### Finding the thickness of a film with (11-20) faces that gives LiAlO2 (R-3m) the surface energy we want

I searched for the thickness of a film with (11-20) faces at which the surface energy of LiAlO2 (R-3m) is 2.107 J/m², give or take 0.005 J/m², using PBEsol in the unnamed code. The setup allows runs at 5.6, 8.4, 11.2 and 14 Å, but not at any other setting.

First I tried 8.4 Å and got 2.187 J/m². Too high, but with only one run I couldn't tell which way to move. A second run at 11.2 Å gave 2.199 J/m². Wrong direction. Going to the other side, at 5.6 Å, gave 2.104 J/m². This lands close enough to the target of 2.107 J/m², and the search ended after three runs.